Which of the films with (110) faces comes closest to a target ionisation energy

The question is which of 12 films with (110) faces has an ionisation energy of 7.322 eV, within 0.100 eV. The ionisation energy is calculated with PBE in VASP 6.6.1, one candidate at a time.

Based on earlier calculations, the candidates have the following band gap:

| candidate | crystal structure | film | band gap (eV) |
|---|---|---|---|
| TiO2(110) | rutile | 9.9 Å | 1.348 |
| TiSnSe4(110) | Imma | 5.3 Å | 0.491 |
| Ga3B2N5(110) | – | 8 Å, B at the surface | 1.000 |
| SiO2(110) | I-4 | 6.3 Å | 3.422 |
| Sc4InN5(110) | I4/mmm | 9.1 Å | 0.886 |
| HgTe(110) | zinc blende | 14.1 Å | 0.263 |
| Cs2PbCl6(110) | Fm-3m | 15.3 Å | 1.387 |
| Cd5Te3S2(110) | – | 12 Å, S at the surface | 0.809 |
| CaSeO3(110) | Pnma | 10.3 Å | 4.106 |
| CuInS2(110) | I-42d | 5.9 Å | 0.941 |
| Cd2TeS(110) | – | 9 Å, S at the surface | 0.950 |
| Ga2SbP(110) | Pmn2_1 | 10.7 Å | 0.884 |

The choice is guided by a trend seen in earlier results for films with (110) faces: a larger band gap mostly goes with a higher ionisation energy.

For HgTe(110), the first candidate, the calculation gives 4.925 eV. The value falls short, so the choice falls on Cs2PbCl6(110), which has a larger band gap of 1.387 eV. It gives 7.288 eV. With 7.288 eV, Cs2PbCl6(110) is within range of 7.322 eV. In total it took two runs.